The task in this entry is to find the strain along [0001] under uniaxial stress at which the band gap of Cd2SeS (P3m1) comes to 0.720 eV, with a tolerance of 0.007 eV. I use PBE+D3(BJ) in GPAW 26.7.0. The available settings are limited to 0, +1, +2 and +3 %. No other settings can be run.

The first run, at 0 %, gives 0.757 eV.

I began at an extreme setting, and the value came out too high. That leaves the settings on a single side, and of these I take +2 % next. The result is 0.675 eV.

The linear estimate through the last two points is +0.9 %. Taking the nearest available setting, +1 %, I obtain 0.718 eV.

This is within the tolerance, so I stop here.

For reference, here are all the runs described so far, in the order they were made.

```
strain (%),band gap (eV)
0,0.757
2,0.675
1,0.718
```